The search covers 12 crystals that contain manganese. Target: a formation energy of −1.96 eV/atom, within 0.07 eV/atom. Each candidate is calculated in turn, with PBEsol in VASP.

Each candidate has a mean nearest-neighbour distance from earlier calculations. These are listed below.

```
candidate,structure,mean nearest-neighbour distance (Å)
NdMnO3,cubic perovskite,2.05
Hf2VMn4W,R-3m,2.58
MnInF3,R3m,2.20
MnInO3,Cm,1.96
MnCoSiGe,P2_1,2.32
MnFePd3Pt3,Amm2,2.71
Na2Mn2BiAs,P4mm,2.76
Mn5S8,C2/m,2.24
Mn3CoB4,Pm,1.97
Mn8Co4Si3Ge,P-43m,2.40
YMn2Sb2,P-3m1,2.69
TiMnPb2O6,P4/mmm,2.07
```

Earlier results for crystals that contain manganese show a trend. Those with a larger mean nearest-neighbour distance mostly have a higher formation energy. This guides the choice.

First up: NdMnO3, with a calculated formation energy of −2.58 eV/atom. That is too low. The next candidate has a larger mean nearest-neighbour distance: Mn5S8, at 2.24 Å. It gives −0.65 eV/atom. The linear estimate calls for a mean nearest-neighbour distance near 2.11 Å. The closest remaining candidate is TiMnPb2O6, with 2.07 Å. The result is −1.94 eV/atom. This is the crystal that was looked for. The search took three runs.